At which number of layers does the band gap of GaInSe2 (R3m) come to 2.05 eV, within 0.06 eV? We answered this with r2SCAN+D4 calculations in VASP. Structural relaxation had been done with PBE+D3(BJ) before these calculations. Only 1, 2, 3 and 4 layers are available as settings for the runs.

The first run, at 2 layers, gives 1.45 eV.

This is too low. To find the direction, we made a second run at 4 layers, which gives 0.91 eV.

The value moved away from the target. The next run, at 1 layer on the other side, gives 2.07 eV.

This meets the target within the tolerance. The search required three runs.